This section seeks the biaxial strain in the (010) plane at which MgHfSi2O7 (C2) attains an effective hole mass of 2.536 mₑ, to within 0.006 mₑ, using r2SCAN+D3(BJ)-ATM as implemented in the unnamed code. Calculations are available only at -2.4, -1.2, 0 and +2.4 %, so the answer can be given only in terms of these settings.

A first calculation at 0 % gives a value of 2.516 mₑ.

Since the result is too low and the direction of change is not yet known, a second run is carried out at -1.2 %, which yields 2.532 mₑ.

Since this agrees with the target of 2.536 mₑ within the tolerance, no further runs are needed.